At which pressure does the lattice parameter b of Mg3CdO4 (Cm) come to 3.5170 Å, within 0.0030 Å? To answer this, PBEsol calculations are run in VASP 6.6.1 at several settings. Calculations are possible at 0, 2, 4 and 6 GPa. Settings in between these values are not covered.

The search starts at 0 GPa, where the result is 3.5798 Å. Because pressure usually shortens the lattice parameters, and the value so far is too high, the workflow moves to 2 GPa. This run gives 3.5583 Å. A linear estimate from the last two results places the target near 5.8 GPa. The next run is therefore at 6 GPa, the closest setting available, and it gives 3.5176 Å. With this result inside the tolerance, the workflow stops, having used three runs in total.